### Sc2AlIn3N6 (Pmm2): setting the lattice parameter b by adjusting the pressure

You wanted to know what pressure brings the lattice parameter b of Sc2AlIn3N6 (Pmm2) to 4.5108 Å, give or take 0.0030 Å. I ran PBEsol calculations in VASP 6.6.1 to find out. The set-up only allows runs at 0, 2, 4 and 8 GPa, so I can't check any intermediate values.

The first run, at 0 GPa, gave 4.5429 Å. Because pressure usually shortens the lattice parameters, a value that is too high tells you which side of the range to search. I therefore went to 4 GPa and got 4.5115 Å. That falls within the tolerance, so no further runs were needed.